# Which of the sheets that contain tellurium meets a set energy above the bulk

The goal is an energy above the bulk of 0.394 J/m², within 0.010 J/m², among 12 sheets that contain tellurium. Each candidate is calculated in turn, using r2SCAN+rVV10 in the unnamed code. From earlier calculations, the layer spacing of every candidate is already known:

```
candidate        form  layer spacing (Å)
SnTe         3 layers             6.1418
SiPbTeC      2 layers             8.4400
WTe2         3 layers             7.1149
WMoTe4       3 layers             7.2669
Sb4Te4SeS    2 layers            10.2536
Bi3SbTe5Se   2 layers            10.3904
SnBiSbTe4    2 layers            14.1110
InTe         2 layers             8.9566
CoMoTeO6     2 layers             8.7646
BiSb5Te6Se3  2 layers            10.2017
GeSnBi4Te8   2 layers            14.0813
MoTe2        2 layers             7.0986
```

Among sheets that contain tellurium, a larger layer spacing has mostly gone with a lower energy above the bulk in earlier results, and the search uses this as a guide.

1. The first candidate is WMoTe4, with an energy above the bulk of 0.343 J/m².
2. The value lies below the target. Next is SnTe, whose layer spacing of 6.1418 Å is smaller, and it gives 0.502 J/m².
3. A linear estimate based on the last two results gives a layer spacing of about 6.9060 Å. Of the remaining crystals, MoTe2 is closest at 7.0986 Å, and its result is 0.377 J/m².

After three runs, no untried candidate has a layer spacing between 6.1418 Å and 7.0986 Å, which is the range where the results and the search rule place the wanted crystal. Closest was MoTe2, with 0.377 J/m².